The aim is to find which of 11 crystals that contain caesium has a band gap of 5.848 eV, within 0.200 eV. The band gap is calculated with r2SCAN+D3(BJ) in GPAW 26.7.0, one candidate at a time. The table below lists the volume per atom of each candidate, taken from earlier calculations.

```
candidate                   volume per atom (Å³)
CsNaF2 (P4/mmm)                           21.826
Cs2SnF6 (Fm-3m)                           20.696
CsKS (P4/nmm)                             35.087
CsCaBr3 (cubic perovskite)                36.552
CsRbH2 (R-3m)                             28.863
Cs3Bi (Fm-3m)                             49.965
Cs2GeF6 (Fm-3m)                           19.740
CsRbLiInCl6 (F-43m)                       26.284
Cs2SnI4BrCl (I4mm)                        40.999
CsPbCl3 (cubic perovskite)                35.695
CsPbI2Br (P4/mmm)                         47.054
```

Earlier results for crystals that contain caesium indicate that the volume per atom and the band gap mostly move in opposite directions. Candidates with a larger volume per atom are therefore expected to have a smaller band gap.

Starting with CsPbCl3, the search obtains a band gap of 2.302 eV. The value falls short of the target. The next choice is Cs2GeF6, which has a smaller volume per atom of 19.740 Å³, and the calculation gives 7.301 eV. A straight line fitted to the previous two results reaches the target at a volume per atom of about 24.377 Å³. Of those not yet calculated, CsRbLiInCl6 (26.284 Å³) comes nearest and yields 3.599 eV. A linear estimate from the last two results suggests a volume per atom of roughly 22.308 Å³. The closest remaining candidate is CsNaF2 (21.826 Å³), which yields 4.662 eV. Because the last result is too low, the search moves to a crystal with a smaller volume per atom, namely Cs2SnF6 (20.696 Å³). The result is 6.904 eV. The interval from 20.696 Å³ to 21.826 Å³ is where, according to the results and the guiding rule, the volume per atom of the wanted crystal should lie. None of the candidates not yet computed falls inside it, and the search therefore ended without a result. Its closest approach was Cs2SnF6, at 6.904 eV.